**The biaxial strain in the (100) plane at which RhSi (P2_1/c) reaches a target density**

We want to find the biaxial strain in the (100) plane at which the density of RhSi (P2_1/c) reaches 8.522 g/cm³, within 0.007 g/cm³. We answer this with calculations using PET-OMAD-S in UPET. The runs are limited to -1.5, -1, -0.5 and 0 %.

The first run is at 0 %. It gives 8.378 g/cm³. The result was too low, so the setting had to change. From physics, stretching a crystal usually lowers its density. This points to −0.5 %, which gave 8.427 g/cm³. A linear estimate from the last two runs gives about −1.47 %. The closest setting we have is −1.5 %. The run there gives 8.522 g/cm³. That is close enough to the target of 8.522 g/cm³. The search stops here.

The next table shows every run in the order it was done.

```
strain (%)  density (g/cm³)
0                     8.378
−0.5                  8.427
−1.5                  8.522
```